For HfTi2VO8 (C222), the biaxial strain in the (100) plane giving a density of 5.20 g/cm³ within 0.01 g/cm³ is sought by calculation (r2SCAN, VASP 6.6.1). Settings that can be run are limited to -0.8, 0, +0.8 and +1.6 %.

Starting at 0 %, the result is 5.27 g/cm³. Current value: too high. Since stretching a crystal usually lowers its density, the next setting is +0.8 %. Result: 5.23 g/cm³. A straight line through the last two runs reaches the target at about +1.40 %. Nearest available setting +1.6 %: 5.20 g/cm³. The target was 5.20 g/cm³, and this result is within tolerance. Done.